**Finding a crystal with a chosen band gap among crystals that contain cadmium**

This section searches 9 crystals that contain cadmium for a band gap of 0.471 eV within 0.100 eV. Each candidate is calculated in turn with PBE in GPAW. The crystal structures come from an earlier relaxation with PBEsol. The mean atomic mass of each candidate is already known and appears in the following table.

```
candidate,mean atomic mass (u)
CdCu2SnTe4 (I-42m),108.58
CdCu2SiTe4 (I-42m),97.25
CdSO4 (I-4),34.74
Cd3HgSeS3 (Pm),89.12
CdHgAsBr (R3m),116.96
Sc4ZnCdO8 (R3m),34.69
CdAu (R-3m),154.69
Na2SrCdSb2 (Pmc2_1),81.59
Mg5Cd3S8 (P3m1),44.70
```

Earlier results establish a rule that holds for crystals that contain cadmium: as the mean atomic mass rises, the band gap mostly falls. This rule steers the search.

The search starts at CdAu, whose band gap is 0.000 eV. This is too low, so we turn to a crystal with a lower mean atomic mass: CdHgAsBr, with 116.96 u, which gives 0.000 eV. To bring the result up, we take a crystal with a lower mean atomic mass, namely CdCu2SnTe4 at 108.58 u. Its result is 0.000 eV. The value falls short of the target, so we move to CdCu2SiTe4, whose mean atomic mass of 97.25 u is lower. It gives 0.430 eV. With this value within the tolerance, the search has found its crystal after four runs.